The density of Si3Ge3SnC (Pm) depends on the biaxial strain in the (001) plane. Runs with GFN1-xTB in tblite are used to find where it comes to 4.424 g/cm³, within 0.010 g/cm³. Runs can only be done at 0, +1, +2 and +3 %. Nothing in between is available.

Starting at 0 %, the calculation returns 4.445 g/cm³. We know that stretching a crystal usually lowers its density. With the value so far too high, the next setting to try is +2 %. It gives 4.346 g/cm³.

The results at 0 % and +2 % enclose the target. At +1 %, between them, the calculation gives 4.396 g/cm³. The target lies between the results for 0 % and +1 %, two neighbouring settings, but neither result is within the tolerance. The closest is 0 %, with 4.445 g/cm³. A straight line between the two results reaches 4.424 g/cm³ at about +0.4 %.